**Finding the pressure that gives SiGeN2O (Cc) a chosen minimum direct gap**

For SiGeN2O (Cc), the question is which pressure gives a minimum direct gap of 4.09 eV, with a tolerance of 0.02 eV. The runs use AM05 in VASP. Before these calculations, the structures were relaxed with a different method, PBE. Calculations are available only at 0, 2, 4 and 6 GPa.

The first run, at 0 GPa, gives 3.60 eV. At the first setting, which lies at the edge of the range, the value was too low. The search continues on the only side left, with 2 GPa, and the result is 3.78 eV. The last two runs, joined by a straight line, point to about 5.4 GPa. The nearest setting on offer is 6 GPa. It gives 4.08 eV. The result is within the tolerance, and with that the search is complete after three runs.